Exercise: at which share of Ni replaced by Pd does the volume per atom of Ni4Si3Ge (Pm) reach 15.06 Å³, within 0.10 Å³? We answer this with calculations using PET-OMat-S in UPET 0.3.1. A calculation is possible at 0, 25, 50, 75 and 100 %, but at no other setting.

The first setting is 0 %. The value there is 12.49 Å³. Step 2. The value from the first run is too low. That run used an end setting, so all remaining settings lie on one side of it. We take 50 % next. The result is 14.04 Å³.

Fit a straight line to the last two points. The target falls at about 83 %. So the next run is at 75 %. It gives 14.74 Å³. The direction was right. The step was too small. A run at 100 % gives 15.46 Å³. The answer is that no available setting works. The target 15.06 Å³ lies between the results of the neighbours 75 % and 100 %, and both are outside the tolerance. The closest is 75 %, giving 14.74 Å³. A straight line through the two results reaches the target near 86 %.